## Screening crystals of two elements by heat capacity at 300 K

Out of 12 crystals of two elements, we look for one with a heat capacity at 300 K of 21.6 J/(K·mol of atoms), within 0.2 J/(K·mol of atoms), and compute the heat capacity at 300 K one candidate at a time with PET-OMAD-S in UPET 0.3.1. We start with what we have, the mean atomic mass of every candidate:

| candidate | mean atomic mass (u) |
|---|---|
| Cu2As (P4/nmm) | 67.3 |
| Si3Sn (Fmm2) | 50.7 |
| SiGe2 (I4_1/amd) | 57.8 |
| LiI (rock salt) | 66.9 |
| TiCu (P4/nmm) | 55.7 |
| FeSi (P2_13) | 42.0 |
| ZrOs (CsCl type) | 140.7 |
| Si7C (Amm2) | 26.1 |
| Sr2Bi (I4/mmm) | 128.1 |
| Zr3Sn (Pm-3n) | 98.1 |
| NiSe2 (Pa-3) | 72.2 |
| NiCu2 (fluorite) | 61.9 |

Earlier results for crystals of two elements show that those with a higher mean atomic mass mostly have a higher heat capacity at 300 K. We use that to pick which candidate to try.

We begin with NiSe2 and get 24.3 J/(K·mol of atoms). Too high. We move to a lower mean atomic mass and take Si7C, whose mean atomic mass is 26.1 u. It gives 19.2 J/(K·mol of atoms). The linear estimate from our last two results points to a mean atomic mass of about 47.8 u. We take Si3Sn, nearest at 50.7 u, and get 21.5 J/(K·mol of atoms). That matches what we want, so this crystal is our answer.